# Thickness of a film with (010) faces needed to reach a target band gap in MgSiN2 (Pna2_1)

We look for the thickness of a film with (010) faces at which the band gap of MgSiN2 (Pna2_1) equals 2.61 eV, allowing a tolerance of 0.02 eV. The answer comes from calculations with PBE in VASP 6.6.1. Calculations are available only at the following settings: 6.5, 9.7, 13 and 16.2 Å.

Run one is made at 13 Å. It gives 2.93 eV. The value is above the target. One run alone does not show the direction, so we try 9.7 Å next and obtain 2.86 eV.

The direction was right but the step too short. A run further on, at 6.5 Å, gives 2.60 eV. Since this lies within the tolerance, the search is finished.